Screening crystals of space group P2 that contain oxygen for a target lattice parameter b

Among 8 crystals of space group P2 that contain oxygen, which one has a lattice parameter b of 5.841 Å to within 0.010 Å? I find out by calculating candidates one by one with PBE+U, in SIESTA.

The table below gives the known mean atomic mass of all candidates.

| candidate | mean atomic mass (u) |
|---|---|
| InCuW2O8 | 56 |
| ZrHfTi2O8 | 41 |
| GaCuW2O8 | 52 |
| Hf2TiSnO8 | 54 |
| NaInW2O8 | 53 |
| LiInW2O8 | 51 |
| InAgW2O8 | 60 |
| AlCuW2O8 | 49 |

Among crystals of space group P2 that contain oxygen, a higher mean atomic mass has mostly gone with a larger lattice parameter b in earlier results. I let this guide which candidate to try.

I start with Hf2TiSnO8 and obtain 5.628 Å. The result stays under the target, so the next candidate should have a higher mean atomic mass. For InAgW2O8, with 60 u, I get 5.982 Å. A straight line through the last two results puts the target at a mean atomic mass of about 58 u. Of the candidates left, InCuW2O8 comes nearest with 56 u, and it gives 5.913 Å. The search ends without a match. From the results so far and the rule that guided the search, the wanted crystal should have a mean atomic mass between 54 u and 56 u, but none of the untried candidates falls in that range. The closest result was that of InCuW2O8, at 5.913 Å.